Search over share of Ti replaced by W for a chosen formation energy of Ti3Se5S (single layer)

At which share of Ti replaced by W does the formation energy of Ti3Se5S (single layer) reach -1.188 eV/atom, within 0.030 eV/atom? I answer this with r2SCAN calculations in the unnamed plane-wave code. Runs are possible at 0, 33.3, 66.7 and 100 %, and at no settings outside this list.

At 66.7 %, the first calculation yields -0.797 eV/atom. The value is above the target. With a single run I cannot tell which direction lowers it, so I try 0 % next and get -1.185 eV/atom. The search is complete after two runs, as the result falls within the tolerance.